**Search for the strain along [010] under uniaxial stress at which ZrTiO4 (Pmma) reaches a set volume per atom**

Aim: the strain along [010] under uniaxial stress that brings the volume per atom of ZrTiO4 (Pmma) to 13.020 Å³, within 0.009 Å³. Method: rigid-ion Morse in LAMMPS. I can run the calculations only at the following settings: -1.5, -0.75, 0, +0.75 and +1.5 %.

My first calculation is at +1.5 %, with a result of 13.072 Å³. The last run left the value too high. Given that stretching a crystal usually gives it more volume, the next setting should be +0.75 %. With it I get 13.023 Å³. This is close enough to 13.020 Å³, so no further run is needed.